# Selecting one of the crystals that contain arsenic by its effective hole mass

The aim is to find, among 9 crystals that contain arsenic, a crystal whose effective hole mass is 2.90 mₑ within 0.02 mₑ. Each candidate is calculated in turn with revTPSS in VASP. Structure relaxation had been done separately with PBEsol. Previous calculations give the minimum direct gap of all candidates. They are shown in the following table.

| candidate | minimum direct gap (eV) |
|---|---|
| Ga2AsP (P-4m2) | 1.29 |
| Al2AsP (R3m) | 2.24 |
| Al5Sb2As2P (R3m) | 0.81 |
| Si2As2O (Cmc2_1) | 1.32 |
| Al2InAsP2 (P3m1) | 1.33 |
| SiAs2O7 (P6_3/m) | 3.40 |
| Ga2InAsP2 (Imm2) | 0.90 |
| Al3In2AsP4 (R3m) | 1.83 |
| Al3Ga2AsP4 (R3m) | 1.76 |

Among crystals that contain arsenic, a larger minimum direct gap mostly goes with a larger effective hole mass. This is known from earlier results. We use it to choose the next candidate. Starting with Ga2AsP, the result is 0.16 mₑ. Too low a result calls for a larger minimum direct gap. The candidate SiAs2O7, at 3.40 eV, gives 2.90 mₑ. This crystal is the one that was sought. Its value matches the target of 2.90 mₑ within the tolerance.